The question here is at which biaxial strain in the (0001) plane the basal-plane lattice thermal conductivity at 300 K of AlCuO2 (R-3m) reaches 61 W/(m K), within 1 W/(m K). Calculations with PBEsol in Quantum ESPRESSO 7.5 are used to answer it. Runs are possible at -0.5, 0, +0.5 and +1 % and at no other setting.

A first run at 0 % gives 55 W/(m K). Since the result is too low and the direction is not known from a single run, we try +0.5 %. This gives 51 W/(m K). Drawing a straight line through the last two results gives about -0.75 % for the target. The closest setting that can be run is -0.5 %. It gives 61 W/(m K). This is within the tolerance, so the search ends here after three runs.